For HfS2 (CdI2 type), we look for the biaxial strain in the (0001) plane that brings the volume per atom to 19.53 Å³, within 0.05 Å³. Each run uses LDA in SIESTA. The settings we can actually compute are -3, -2, -1 and 0 %, and that is the full list.

At 0 %, our first calculation gives 20.59 Å³. Right now we are too high. Here the physics helps: stretching a crystal usually gives it more volume. That points us to -1 %, which gives 20.25 Å³. A straight line through the last two runs hits the target at about -3.1 %. The nearest setting we can use is -3 %, and it gives 19.56 Å³. That is within the tolerance, so we stop here after three runs.